For Al2Ru (I4/mmm), the pressure giving a change in volume per atom of -7.351 % within 0.400 % is sought through LDA calculations in VASP. The accessible settings are limited to 5, 10, 15 and 20 GPa.

At 15 GPa, the initial calculation yields -6.657 %. The value exceeds the target. Since a single run gives no direction, we try 5 GPa next, obtaining -2.493 %. The wrong direction was taken last time. A run at 20 GPa returns -8.431 %. The search ends without a match. Results for 15 GPa and 20 GPa, which are adjacent settings, bracket the target of -7.351 %, but both fall outside the tolerance. Of the two, 15 GPa comes closest at -6.657 %. Linear interpolation places the target near 17.0 GPa.